Finding the biaxial strain in the (001) plane that gives Ba2TiPbO6 (Fm-3m) the minimum direct gap we want

At which biaxial strain in the (001) plane does Ba2TiPbO6 (Fm-3m) reach a minimum direct gap of 3.235 eV, within 0.020 eV? I worked this out with GLLB-SC calculations in GPAW. Before these calculations, I relaxed the structures with PBEsol. Runs are possible at 0, +1, +2 and +3 % and at no setting in between.

I started at +3 %, which gave 2.906 eV. After the first result came back too low at an end of the range, the search could only go one way. +2 % was next in line and returned 3.064 eV. Going by a straight line through the last two points, about +0.9 % should hit the target. The nearest setting, +1 %, gave 3.224 eV. Since that falls inside the tolerance, no further runs were needed. In total it took three runs.